### Picking a crystal by formation energy among crystals that contain cadmium

Among 11 crystals that contain cadmium, I looked for one with a formation energy of −0.514 eV/atom, give or take 0.060 eV/atom. Each candidate was calculated separately with PBEsol in Quantum ESPRESSO 7.5.

For each candidate, the mean nearest-neighbour distance is already available from earlier calculations:

```
candidate   structure  mean nearest-neighbour distance (Å)
CdSeO3           Pnma                               1.8380
CdSiN2           P3m1                               1.8314
Cd3SnS4        P4/mmm                               2.6827
LaTaCd2N4       I-4m2                               2.2043
ZnCdSe2            Cm                               2.4907
ZnCdHgTe3        P3m1                               2.7263
Al2CdPd       Heusler                               2.7548
Ga5Cd           P-6m2                               2.9239
Zn6Cd2SeS7       P3m1                               2.3509
ZnCdSn4O10       Amm2                               2.0337
Mg3ZnCd2O6         Pm                               2.0054
```

The earlier results for crystals that contain cadmium point to a trend: a larger mean nearest-neighbour distance mostly goes along with a higher formation energy. That's what guides the choice here. First up: Ga5Cd, with a formation energy of 0.037 eV/atom. That's too high, so next is a crystal with a smaller mean nearest-neighbour distance: ZnCdSe2, at 2.4907 Å. It gives −0.592 eV/atom. The value falls short, so the search moves to a larger mean nearest-neighbour distance. ZnCdHgTe3, with 2.7263 Å, comes out at −0.272 eV/atom. That's above the target. Next is Cd3SnS4, whose mean nearest-neighbour distance is smaller at 2.6827 Å, and it gives −0.533 eV/atom. This one meets the target of −0.514 eV/atom, so the search ends here after four runs.